The question is at which biaxial strain in the (001) plane the density of Li4TeSeO8 (Amm2) reaches 3.69 g/cm³, within 0.01 g/cm³, and PBEsol calculations in VASP are used to find it. Only -3, -1.5, 0, +1.5 and +3 % are available as settings for the runs.

The first run, at 0 %, gives 3.76 g/cm³. Because stretching a crystal usually lowers its density, a result that is too high points toward +3 %. Running that setting gives 3.63 g/cm³.

From a straight line through the last two runs, the target should be met at around +1.6 %. The closest setting is +1.5 %, and it gives 3.69 g/cm³. The result is within the tolerance, which ends the search after three runs.